We look for a crystal with a Debye temperature of 630.86 K, within 10.00 K, among 9 crystals of space group R-3m, calculating one candidate after another with PET-OMat-S in UPET 0.3.1.

For each candidate, the mean nearest-neighbour distance has already been calculated. Those values are as follows.

| candidate | mean nearest-neighbour distance (Å) |
|---|---|
| MnFe2Co | 2.45 |
| Sn2PN | 2.57 |
| Hf7CN6 | 2.27 |
| Ni3Ru | 2.51 |
| NaAgCl2 | 2.82 |
| Zr2Nb2WC5 | 2.26 |
| HfTi6C7 | 2.19 |
| Al4NiRhRu2 | 2.55 |
| Ta2Nb2WP5 | 2.49 |

Earlier results for crystals of space group R-3m show that those with a larger mean nearest-neighbour distance mostly have a lower Debye temperature, which helps to guide the choice.

We start with Sn2PN, which gives 319.19 K. The last result is too low. Going to a smaller mean nearest-neighbour distance means Zr2Nb2WC5, with 2.26 Å, and its result is 630.55 K. The search ends with Zr2Nb2WC5, which gives 630.55 K and so meets the target, after two runs.